### Selecting from crystals with the wurtzite structure by elastic constant C44

The question was which of 10 crystals with the wurtzite structure had an elastic constant C44 of 18.7 GPa, within 0.6 GPa. The elastic constant C44 was calculated for one candidate at a time with CHGNet 0.3.0 in the chgnet package.

The volume per atom of each candidate was already known from earlier calculations and is listed below.

| candidate | volume per atom (Å³) |
|---|---|
| BP | 11.69 |
| AlSb | 29.97 |
| AlAs | 23.55 |
| WN | 11.89 |
| ZnSe | 23.72 |
| CuCl | 19.70 |
| GaP | 20.82 |
| MgS | 23.14 |
| GaSb | 29.82 |
| CdO | 17.10 |

For crystals with the wurtzite structure, a larger volume per atom had mostly coincided with a lower elastic constant C44 in earlier results, so candidates were selected with this in mind.

The first candidate was CuCl, whose elastic constant C44 came out as 8.5 GPa.

As the result lay below the target, BP was taken next for its smaller volume per atom of 11.69 Å³, and it gave 18.7 GPa.

The search therefore ended with this crystal, which came within the tolerance of the target.